# Finding the pressure that sets the lattice parameter b of H4C8N (P-1)

This search looks for the pressure at which the lattice parameter b of H4C8N (P-1) comes to 7.9162 Å, within 0.0200 Å. Each run uses rVV10 in the unnamed plane-wave code. Only the values 0, 1, 2, 3 and 4 GPa can be sampled in the calculations.

A first run at 0 GPa yields 8.2997 Å.
The value so far is too high. We know that pressure usually shortens the lattice parameters. The next run therefore used 2 GPa. It gave 8.0507 Å.
A straight line through the last two runs reaches the target at about 3.1 GPa. The nearest available setting is 3 GPa, which gives 7.9849 Å.
The last two runs, joined by a straight line, point to about 4.0 GPa. At 4 GPa, the nearest available setting, the result is 7.9265 Å.
The value is within the tolerance. No further runs are needed. The search took four runs.

The following table gives all runs above, in the sequence in which they were made.

| pressure (GPa) | b (Å) |
|---|---|
| 0 | 8.2997 |
| 2 | 8.0507 |
| 3 | 7.9849 |
| 4 | 7.9265 |